At which biaxial strain in the (010) plane does the band gap of ScAlGa4In2Se12 (P1) reach 1.390 eV, within 0.005 eV? We answer this with a series of GLLB-SC calculations in GPAW 26.7.0. All structures had previously been relaxed with PBEsol, a different method from the one used for the properties. Runs were possible at -1.5, -0.75, 0, +0.75 and +1.5 % and at no other settings, which limits the question to these points.

A first calculation at 0 % gives 1.317 eV. The result lies below the target, and with only one run the direction is unknown, so a second run follows at −0.75 %, giving 1.341 eV. Drawing a straight line through the last two results places the target near −2.28 %. The run at −1.5 %, the nearest possible setting, gives 1.389 eV. The result falls within the tolerance, which ends the search after three runs.